Target: volume per atom of Al2In2P3N (Pmm2) equal to 19.72 Å³, tolerance 0.03 Å³. Variable: strain along [010] under uniaxial stress. Method: HISS. Program: the unnamed code. Runs are available only at the following settings: -3, -1.5, 0, +1.5 and +3 %.

Run 1, at 0 %: 19.59 Å³. Because stretching a crystal usually gives it more volume, and the value obtained so far is too low, the search moves to +3 %. This run gives 19.85 Å³. From a linear estimate the target lies at about +1.5 %. At +1.5 %, the nearest available setting, the value is 19.72 Å³. This is within the tolerance, and the search ends.